At what pressure does SnSiO4 (Cmmm) reach a minimum direct gap of 1.923 eV, to within 0.020 eV? To find out, we run PBE calculations in Quantum ESPRESSO at several settings. Calculations are possible at 0, 2, 4 and 8 GPa, and at no other settings.

Our first setting is 0 GPa, which gives 1.855 eV.

With the first run at the end of the range already too low, every remaining candidate lies on one side. The workflow picks 2 GPa and obtains 1.961 eV. The search ends without a match. The target 1.923 eV lies between the results for 0 GPa and 2 GPa, which are neighbouring settings, but neither result is within the tolerance. The closest is 2 GPa, with 1.961 eV. A straight line between the two results reaches the target at about 1.3 GPa.